We seek the thickness of a film with (001) faces at which NiPd (Pmmn) has a mean nearest-neighbour distance of 2.5424 Å, within 0.0010 Å. The answer comes from PBE calculations in VASP 6.6.1. Only the settings 5.4, 10.8, 16.2 and 21.6 Å are available for runs.

At 5.4 Å, the first run yields 2.5159 Å. The search started from an extreme setting. That run gave a value that was too low. All remaining settings therefore lie on one side. The next choice was 10.8 Å, which gave 2.5340 Å. The step helped but was too small. Going on to 16.2 Å gives 2.5399 Å. The last step went the right way but not far enough. So the next run is at 21.6 Å, further on. It gives 2.5428 Å. The value falls within the tolerance. The search took four runs in all.